Question: for which biaxial strain in the (001) plane is the density of Nb2W2Mo (C2/m) equal to 13.56 g/cm³, within 0.02 g/cm³? I settle it with calculations at the PBEsol level in SIESTA. The settings available to me are -3, -2, -1 and 0 %, and nothing in between.

I start at 0 %, which gives 13.25 g/cm³.

The result is too low. I know that stretching a crystal usually lowers its density, so the next setting is -2 %. It gives 13.46 g/cm³.

The straight line through the last two runs crosses the target at about -3.0 %. I therefore calculate at -3 %, the nearest setting, which yields 13.56 g/cm³.

At -3 % I obtain 13.56 g/cm³, which is close enough to 13.56 g/cm³. The search took three runs.